## Screening films with (100) faces for a target ionisation energy

Sought among 8 films with (100) faces: an ionisation energy of 5.17 eV, within 0.07 eV. Candidates are calculated one at a time with PBE+D4 in CP2K. Before these calculations, all structures were relaxed with PBEsol. The band gap of the candidates, from earlier calculations:

| candidate | crystal structure | film | band gap (eV) |
|---|---|---|---|
| Ga3In3As5P(100) | – | 12 Å, P at the surface | 1.0 |
| CsCNO(100) | Pnma | 11.7 Å | 4.4 |
| MgH2(100) | rutile | 20.1 Å | 3.2 |
| In5Sb2As3(100) | I-4m2 | 4.4 Å | 1.0 |
| In3AsP2(100) | I-4m2 | 6.3 Å | 0.5 |
| SiO2(100) | Pna2_1 | 10.2 Å | 2.7 |
| CsSrBr3(100) | Pnma | 12.6 Å | 4.1 |
| Ca4P2O(100) | I4/mmm | 11.1 Å | 0.2 |

In earlier results for films with (100) faces, band gaps and ionisation energies mostly rise together: a larger band gap usually means a higher ionisation energy. This guides the choice.

1. Starting with Ca4P2O(100): ionisation energy 2.88 eV.
2. Since the result falls short, the next pick has a larger band gap: MgH2(100) at 3.2 eV, yielding 6.26 eV.
3. A straight line through the last two results gives a band gap of about 2.2 eV. The nearest candidate left, SiO2(100) with 2.7 eV, gives 6.97 eV.
4. For SiO2(100) the value went the wrong way, so band gap is not the only factor. Continuing. As the value was above the target, In3AsP2(100) was calculated next, having a smaller band gap, 0.5 eV. It gave 5.12 eV.

Match found after four runs: this crystal meets 5.17 eV within tolerance.